Goal of this workflow: among 10 crystals that contain oxygen, find one whose density is within 0.2 g/cm³ of 4.9 g/cm³. The candidates are calculated one at a time in SIESTA at the LDA level.

Each candidate's mean atomic mass is available from the outset and is listed below.

| candidate | mean atomic mass (u) |
|---|---|
| ZrHf3O8 (P-42m) | 62.89 |
| Mg4GaCuO6 (P2/m) | 27.21 |
| ZnSnO2 (I4mm) | 54.02 |
| BaSbO3 (C2/m) | 61.42 |
| CdSnO2 (P2_1/m) | 65.78 |
| ZrWO4 (P4/mmm) | 56.51 |
| CuSn3O4 (Amm2) | 60.46 |
| ZrHfO4 (Cmmm) | 55.62 |
| ZrPbSeO2 (P4/mmm) | 81.88 |
| Nb2O5 (C2/c) | 37.97 |

The search draws on a trend seen in earlier results for crystals that contain oxygen: a higher mean atomic mass mostly comes with a higher density. Our first calculation is for CuSn3O4, with a result of 6.1 g/cm³. Above target. Going to a lower mean atomic mass, we calculate ZnSnO2 (54.02 u) and get 5.7 g/cm³. From the last two results, a linear estimate gives a mean atomic mass of about 41.14 u. Nb2O5, at 37.97 u, is the closest remaining candidate, and the calculation gives 5.4 g/cm³. We need to come down, so we try Mg4GaCuO6, whose mean atomic mass of 27.21 u is lower. The calculation gives 4.8 g/cm³. This is the crystal we were looking for, and the search ends here.